The question is which strain along [0001] under uniaxial stress brings the uniaxial stress of AlCuAg (P3m1) to -3.4 GPa within 0.3 GPa. I calculate this with EAM in LAMMPS 22 Jul 2025. My calculations cover -2.4, -1.2, +1.2 and +2.4 % and nothing else.

At -1.2 %, the first result is -1.7 GPa. Because more stretching needs more tensile stress and the current value is too high, the next setting to try is -2.4 %. It gives -3.4 GPa. This falls within the tolerance, so I ended the search.